# Searching crystals of two elements for one with a wanted quasiparticle mass enhancement

Here is how I searched the 10 crystals of two elements for one with a quasiparticle mass enhancement of 2.321, to within 0.080. Each quasiparticle mass enhancement was calculated separately with PBEsol+DMFT in w2dynamics 1.1.5 on the bands of Quantum ESPRESSO 7.5. The crystal structures themselves had been relaxed beforehand with PBEsol. The calculations assume a paramagnet at 600 K. From earlier calculations, the maximum lasting d-shell moment of each candidate is already known, as the table below shows.

```
candidate    structure  max. lasting moment of a d shell (μB)
MnGa4            Im-3m                                  0.629
Co5Ni4          I4/mmm                                  0.944
TiCo3       Cu3Au type                                  0.341
YNi2       cubic Laves                                  0.049
Mo3Ge            Pm-3n                                  0.064
CoPd              Pmma                                  1.663
NiAg            P4/mmm                                  0.437
VPd3            I4/mmm                                  0.935
YFe2       cubic Laves                                  1.133
Al2Co5            R-3m                                  1.421
```

In earlier results for crystals of two elements, the ones with a larger maximum lasting d-shell moment mostly have a larger quasiparticle mass enhancement too, so I picked candidates with that in mind. My first choice was CoPd, and its quasiparticle mass enhancement turned out to be 4.915. Since the result was above the target, I moved to TiCo3, with a smaller maximum lasting d-shell moment of 0.341 μB, and got 1.627. The last two results, joined by a straight line, point to a maximum lasting d-shell moment of about 0.620 μB. Among the remaining crystals MnGa4 is closest, with 0.629 μB, and it gave 1.652. Since the result was below the target, I moved to Co5Ni4, with a larger maximum lasting d-shell moment of 0.944 μB, and got 2.426. A straight line through the last two results puts the target at a maximum lasting d-shell moment of about 0.901 μB. Of the crystals left, VPd3 comes nearest, at 0.935 μB, and it gave 1.714. The short answer is that we did not find it. Everything we have computed points to a maximum lasting d-shell moment between 0.935 μB and 0.944 μB, and the rule guiding the search says the same, yet no remaining candidate sits in that interval. Across all five runs, the result that came closest was that of Co5Ni4, with 2.426.